Adjusting the pressure to reach a target density in Si7Ge (Pmm2)

We look for the pressure at which Si7Ge (Pmm2) has a density of 2.86 g/cm³. A result within 0.01 g/cm³ of this counts as a match. All runs use PBEsol in VASP. We cannot choose any setting we like here. The only ones we can run are 0, 1, 2, 3 and 4 GPa.

Our first calculation is at 2 GPa, and the result is 2.80 g/cm³. Let us use what we know from physics. The current value is too low, and pressure raises the density. That points us toward 3 GPa, and the calculation gives 2.83 g/cm³. The last two runs define a straight line, and that line reaches the target near 4.0 GPa. The closest setting on offer is 4 GPa. It gives 2.86 g/cm³. This is within the tolerance, so we stop. In total the search needed three runs.